Candidate by candidate, vdW-DF-cx calculations in SIESTA 5.4.2 test 10 crystals that contain zinc for a band gap within 0.080 eV of 1.068 eV. The table below shows the mean nearest-neighbour distance of every candidate, taken from earlier calculations.

```
candidate       structure  mean nearest-neighbour distance (Å)
CdZnS2              P-4m2                                2.407
ZrZnNi4             F-43m                                2.491
Zn3Cd3Te2Se2S2         Pm                                2.487
Zn6Mo               Fm-3m                                2.672
Zn5SeS4               R3m                                2.338
Mg2Zn3O5            I-4m2                                1.987
Zn2Cd3Sn3O8          P4mm                                2.169
ZnS                   R3m                                2.327
ZnBe3Te2S2            R3m                                2.280
MnZn            CsCl type                                2.571
```

For crystals that contain zinc, earlier results link the two properties in opposite directions: where the mean nearest-neighbour distance is larger, the band gap is mostly smaller. That pattern steers the search.

ZnS goes first, with a band gap of 2.369 eV.

To bring the value down, we try MnZn, with a mean nearest-neighbour distance of 2.571 Å, which is larger. It returns 0.000 eV.

A linear estimate from the last two results points to a mean nearest-neighbour distance near 2.461 Å. The closest candidate left is Zn3Cd3Te2Se2S2, at 2.487 Å, which yields 0.645 eV.

On a straight line, the target sits at a mean nearest-neighbour distance around 2.432 Å. We pick CdZnS2, whose mean nearest-neighbour distance of 2.407 Å comes closest, and obtain 1.567 eV.

Here the trail runs out. To reach 1.068 eV, the crystal should have a mean nearest-neighbour distance between 2.407 Å and 2.487 Å, judging by the results so far and the rule that steers the search. None of the remaining candidates lies in that range. The nearest result comes from Zn3Cd3Te2Se2S2, which reaches 0.645 eV.